Runs with PBEsol in VASP are used to find the biaxial strain in the (001) plane at which ScTaSiGeO8 (I-4m2) has a volume per atom of 11.06 Å³, to within 0.02 Å³. Calculations are available only at the following settings: 0, +0.8, +1.6 and +2.4 %.

The first setting tried is 0 %, and the value there is 10.81 Å³.
It is known that stretching a crystal usually gives it more volume. With the current value too low, the next run therefore uses +0.8 % and returns 10.93 Å³.
A straight line through the last two runs reaches the target at about +1.67 %. The nearest available setting is +1.6 %, which gives 11.05 Å³.
This is within the tolerance, and the search ends after three runs.